**Effect of biaxial strain in its plane on the mean nearest-neighbour distance of Ge2Bi2Se5 (single layer)**

At which biaxial strain in its plane does the mean nearest-neighbour distance of Ge2Bi2Se5 (single layer) reach 2.8139 Å, within 0.0008 Å? Calculations with PBEsol in GPAW answer this. Values are available at -0.5, 0, +0.5 and +1 %. Other settings have no entries.

The first run, at −0.5 %, gives 2.8038 Å. The value so far is too low. Since stretching a crystal usually moves its atoms apart, the next run uses 0 %. It gives 2.8090 Å. A straight line through the last two runs reaches the target at about +0.47 %. The nearest available setting is +0.5 %. It gives 2.8142 Å. This is within the tolerance. The search ends here.

The runs are listed here in the order they were made.

```
strain (%)  mean nearest-neighbour distance (Å)
−0.5                                     2.8038
0                                        2.8090
0.5                                      2.8142
```